Share of Cs replaced by Na needed for a target volume per atom in CsRbO2 (Pmmn)

Target: a volume per atom of 23.744 Å³ for CsRbO2 (Pmmn), within 0.300 Å³. Setting varied: share of Cs replaced by Na. Method: r2SCAN in VASP 6.6.1. Values are available at 0, 16.7, 66.7, 83.3 and 100 %. Other settings have no entries.

The search begins at 0 %, with a result of 24.281 Å³. The first result, from an end setting, was too high. Settings on one side are all that is left. We try 16.7 % next. The result is 23.626 Å³. This is within the tolerance. The search ends here. For exactly 23.744 Å³, interpolation between the runs gives about 13.7 %.